**Searching crystals that contain yttrium for a crystal with the band gap I need**

The aim is to find, among 12 crystals that contain yttrium, a crystal whose band gap is 6.791 eV to within 0.200 eV. Each candidate is calculated in turn with HSE06 using the unnamed plane-wave code. These calculations start from structures that had already been relaxed with r2SCAN.

For all candidates the mean atomic mass is known in advance, as shown in the following table.

| candidate | structure | mean atomic mass (u) |
|---|---|---|
| Li2YSbTe3Se | Pm | 85.8 |
| Y2S3 | P-3m1 | 54.8 |
| YPt2Ge2 | P4/nmm | 124.9 |
| YMg3 | Fm-3m | 40.5 |
| Y2ScAg3O6 | C2/m | 53.5 |
| YAlO3 | R-3c | 32.8 |
| Y2ScCu3O6 | C2/m | 42.5 |
| YSc3InN5 | R3m | 40.9 |
| Y4PIO4 | C2/m | 57.7 |
| YN | P6_3/mmc | 51.5 |
| Y4TaN5 | I4 | 60.7 |
| Y2ScCu2AgO6 | C2 | 46.1 |

The choice of candidates is guided by earlier results for crystals that contain yttrium, in which a higher mean atomic mass has mostly gone together with a smaller band gap.

YN was calculated first and gives a band gap of 1.689 eV. As the result lies below the target, the search continues with YAlO3, where the mean atomic mass is lower at 32.8 u, and obtains 6.745 eV. That matches the target of 6.791 eV, and the search ends after two runs.